**Target band gap of Si4Ge (R3m): scan over strain along [0001] under uniaxial stress**

The question was at which strain along [0001] under uniaxial stress the band gap of Si4Ge (R3m) would come to 0.48 eV, with a tolerance of 0.01 eV. Calculations with LDA in CP2K 2026.2 were used to answer it. The crystal structures had been relaxed beforehand with PBEsol. Runs could be carried out only at 0, +1, +2 and +3 %.

Starting at +3 %, the calculation returned 0.38 eV. The opening run sat at one end of the range of settings, and its result was too low. That left settings on one side only, and the run at +1 % that followed gave 0.48 eV. This was within the tolerance, and the search ended there.